This search covers 11 crystals that contain zinc. It looks for a band gap of 1.7 eV, within 0.1 eV. Each run is a PBEsol+D3 calculation in GPAW for a single candidate. Structures were not relaxed in this step. They had been relaxed beforehand with r2SCAN.

The mean atomic mass is available for all candidates. The table shows it.

| candidate | mean atomic mass (u) |
|---|---|
| Zn6Se5S (Cm) | 68.3 |
| Mg5ZnS6 (C2/m) | 31.6 |
| CaZn2O3 (I-4m2) | 36.5 |
| ZnGeO3 (R3c) | 37.2 |
| ZnInAsTe (R3m) | 95.7 |
| ZnCu2O3 (P-3m1) | 40.1 |
| Mg3ZnGe2O8 (R-3m) | 29.4 |
| Zn2PHS5 (P-1) | 35.9 |
| LuZnCuAs2 (P3m1) | 90.7 |
| CaZn5O6 (P3m1) | 38.6 |
| Mg3ZnSi2O8 (R-3m) | 23.0 |

Earlier results for crystals that contain zinc show a trend. Those with a higher mean atomic mass mostly have a smaller band gap. This guides the choice of candidates. The first candidate is Zn6Se5S. Its band gap comes out as 1.3 eV. The last result is too low. A crystal with a lower mean atomic mass is next. This is CaZn5O6, with a mean atomic mass of 38.6 u. It gives 0.8 eV. The step to CaZn5O6 went the wrong way. The mean atomic mass is therefore not the only factor. Since the value is too low, Mg3ZnGe2O8 follows. Its mean atomic mass of 29.4 u is lower. The calculation gives 2.4 eV. The target should lie near a mean atomic mass of 33.4 u, by a straight line through the last two results. Mg5ZnS6 has 31.6 u, the nearest value left. The calculation gives 1.8 eV. The condition is fulfilled by this crystal. No further candidates are examined.